# Which biaxial strain in the (010) plane gives ScInSi2O7 (C2) the band gap we want?

For ScInSi2O7 (C2), which biaxial strain in the (010) plane gives a band gap of 3.566 eV, within 0.004 eV? I find out by running PBE calculations in CP2K. I took crystal structures that had already been relaxed with PBEsol. You can choose among -2, -1, 0, +1 and +2 %, since these are the settings at which runs can be done.

My first run, at 0 %, gives 3.639 eV. I am above the target and do not yet know in which direction to go. At +1 % I get 3.612 eV. A straight line through the last two runs reaches the target at about +2.7 %. The nearest setting available is +2 %, and it gives 3.566 eV. This is close enough. The answer is +2 %, with 3.566 eV.

All runs from this section appear in the table below, in the same order as I made them.

```
strain (%)  band gap (eV)
0                   3.639
1                   3.612
2                   3.566
```